### Locating the biaxial strain in the (110) plane that gives KNaNiF4 (I4mm) a chosen density

Target: a density of 3.43 g/cm³ for KNaNiF4 (I4mm), within 0.01 g/cm³. The setting varied is biaxial strain in the (110) plane, and each run uses r2SCAN in VASP 6.6.1. The choice of setting is confined to -2, -1, 0, +1 and +2 %.

The first run, at 0 %, gives 3.39 g/cm³. Because stretching a crystal usually lowers its density, a value that is too low points towards -1 %. That setting yields 3.43 g/cm³. With 3.43 g/cm³ at -1 %, the target of 3.43 g/cm³ is reached after two runs.